The aim of this search is the biaxial strain in the (0001) plane that brings the volume per atom of TaMoSe3S (P3m1) to 20.151 Å³ within 0.030 Å³. All runs use PBE+D3(BJ) in VASP. My runs are restricted to -1, -0.5, 0, +0.5 and +1 %.

I started at −0.5 %, which gives 19.731 Å³.

The value so far was too low. Since stretching a crystal usually gives it more volume, I moved to +0.5 %, on the side this points to, and obtained 20.070 Å³.

The direction was right, but the step was too short. The next run, further on at +1 %, gives 20.241 Å³.

I found no setting that works. The target of 20.151 Å³ falls between the results for +0.5 % and +1 %, and there is no available setting between these two. Both results miss the tolerance. The closest is +0.5 %, at 20.070 Å³. Interpolating linearly, I estimate that the target would be reached at about +0.74 %.